Using ABINIT 10.8.3 at the PBEsol level, we search for the biaxial strain in the (110) plane at which ZnAg2SnS4 (I-42m) attains a volume per atom of 22.261 Å³, to within 0.030 Å³. The search is restricted to the discrete settings -1.5, -0.75, 0, +0.75 and +1.5 %.

A first run is performed at +0.75 % and gives 22.433 Å³. The present value is too high. Because stretching a crystal usually gives it more volume, the appropriate next setting is −0.75 %, and this yields 22.108 Å³.

A linear estimate based on the last two runs places the target near −0.04 %. The closest setting available is 0 %, which yields 22.269 Å³. The target is reproduced within the tolerance, and the search terminates at this point.

For reference, the complete set of runs is given below in order of execution.

| strain (%) | volume per atom (Å³) |
|---|---|
| 0.75 | 22.433 |
| −0.75 | 22.108 |
| 0 | 22.269 |